Which strain along [001] under uniaxial stress gives ZrO2 (P4_2/nmc) a band gap of 4.764 eV, within 0.003 eV, is determined here by calculations with LAK in VASP 6.6.1. All structures had first been relaxed with PBE. Runs could be performed at -0.5, 0, +0.5 and +1 % and at no other settings.

A first calculation at 0 % gives 4.719 eV.
This is too low, and one run does not show which way to go, so a second run is made at +0.5 %. It gives 4.757 eV.
Further along, at +1 %, the value becomes 4.774 eV, the previous step having been too short.
Between +0.5 % and +1 %, which are neighbours among the available settings, the target of 4.764 eV is crossed, yet both results miss the tolerance. Of these, +0.5 % comes closest at 4.757 eV. Linear interpolation places the target near +0.71 %.